At which share of Zr replaced by In does the bulk modulus of ZrN (rock salt) come to 201 GPa, within 5 GPa? Calculations with PBEsol in VASP 6.6.1 answer this. The available settings are limited to 0, 25, 50, 75 and 100 %, and no runs are possible between or beyond them.

Starting at 25 %, the calculation gives 227 GPa.

The value is above the target. With only one run it is not yet clear which direction lowers it, so the next run is at 0 %, which gives 270 GPa.

The straight line through the last two points crosses the target at about 40 %. Running at 50 %, the closest available setting, gives 200 GPa.

This is within the tolerance, so the search ends here after three runs.